Locating the pressure at which BaGa2As2 (P2_1/c) attains a given density

The aim here is to find the pressure for which BaGa2As2 (P2_1/c) has a density of 6.19 g/cm³, within 0.03 g/cm³, using PET-OMAD-S calculations in UPET 0.3.1. Runs are limited to 0, 1.5, 3 and 4.5 GPa, and no intermediate settings are available.

The initial calculation at 0 GPa yields 5.63 g/cm³. So far the value is too low. It is known that pressure raises the density. The search therefore moves to 1.5 GPa, which gives 5.84 g/cm³.

The last two results define a straight line that meets the target at about 4.0 GPa. At 4.5 GPa, the nearest setting available, the value is 6.20 g/cm³. With this, the target of 6.19 g/cm³ is met within the tolerance, and the search stops here.